For ZnSiN2 (R3m), the pressure giving a volume per atom of 10.184 Å³ within 0.020 Å³ is located with PBE+D3(BJ) calculations in VASP 6.6.1. Calculations are available only at 0, 3, 6 and 9 GPa.

The calculation at 0 GPa comes first and gives 10.513 Å³. The current value is too high, and pressure lowers the volume per atom. Accordingly, 6 GPa is tried next and yields 10.193 Å³. This lies within tolerance, so the search stops after two runs.